The goal is a crystal with a band gap of 2.531 eV, within 0.200 eV, from among 11 crystals of three elements. Each candidate is computed separately using DD-RSH-CAM in VASP. The geometries come from an earlier relaxation with HSE06. The candidates and their known mean atomic masses are listed here.

| candidate | mean atomic mass (u) |
|---|---|
| SrWS4 (I4_1/a) | 66.6 |
| Li3NbO4 (I-43m) | 22.2 |
| Mg2Cd3S5 (I-4m2) | 54.6 |
| BaZrO3 (I4/mcm) | 55.3 |
| Ag2MoO4 (spinel) | 53.7 |
| CaHfN2 (P4/nmm) | 61.6 |
| Sr2SiO4 (I4/mmm) | 38.2 |
| MgCdSe2 (P-4m2) | 73.7 |
| TiPbS3 (P4mm) | 70.2 |
| Sc3Ga5N8 (I-4m2) | 37.2 |
| ZnGeO3 (R-3) | 37.2 |

Among crystals of three elements, a higher mean atomic mass has mostly gone with a smaller band gap in earlier results. The choice of candidates follows this. For the first candidate, Li3NbO4, the calculated band gap is 7.107 eV. To bring the value down, a candidate with a higher mean atomic mass is taken: CaHfN2, at 61.6 u. The result is 3.118 eV. The last two results, taken on a straight line, point to a mean atomic mass near 67.4 u. The next candidate is therefore SrWS4, at 66.6 u, which gives 2.497 eV. The result matches the target of 2.531 eV within the tolerance. This crystal is the one looked for.